### Locating a wanted formation energy among crystals that contain nitrogen

This entry searches 9 crystals that contain nitrogen for a formation energy of -0.593 eV/atom within 0.020 eV/atom, calculating one candidate at a time by PBEsol+D3(BJ) in SIESTA 5.4.2. For each candidate, the table gives its volume per atom from earlier calculations.

```
candidate	structure	volume per atom (Å³)
SiSn5N8	Pm	14.909
Ga2InN3	Cm	12.638
SiGe2PbN4O2	P1	13.940
InN	zinc blende	15.561
Al2PN	P3m1	14.775
Si3Sn3N8	Pm	13.060
AlGa3P2N2	Cmm2	15.129
Ga3P2N	P3m1	16.995
Al5As4N	R3m	20.045
```

Among crystals that contain nitrogen, a larger volume per atom has mostly gone with a higher formation energy in earlier results. I let this guide which candidate to try.

Beginning with InN, I get -0.194 eV/atom. To bring the value down I take Ga2InN3, whose volume per atom of 12.638 Å³ is smaller. It yields -0.592 eV/atom. The search is complete after two runs, since this is the crystal sought.